To locate the share of Nb replaced by Ta giving a density of 7.8 g/cm³ (within 0.3 g/cm³) for NbC (rock salt), a series of PET-OMAD-S calculations was run in UPET 0.3.1. The grid of settings comprised 0, 25, 50, 75 and 100 % only.

The first run, at 50 %, gave 11.3 g/cm³.

Since the value was above the target and one run gave no indication of direction, a second calculation was performed at 0 %, yielding 7.9 g/cm³. This was within the tolerance, and the search ended.